At which biaxial strain in the (001) plane does the mean nearest-neighbour distance of NaVO2 (R-3m) reach 2.150 Å, within 0.002 Å? Calculations with SevenNet-l3i5+D3(BJ) in SevenNet 0.13.0 can answer this. Runs were possible at a fixed set of settings only. These were -1.5, 0, +1.5 and +3 %.

A first calculation at 0 % gives 2.140 Å.
The current value is too low. Here the physics helps, since stretching a crystal usually moves its atoms apart. The next setting is therefore +3 %. It gives 2.163 Å.
A straight line through the last two runs hits the target at about +1.3 %. The nearest available setting is +1.5 %. It gives 2.150 Å.
The target is reached, and the search ends after three runs.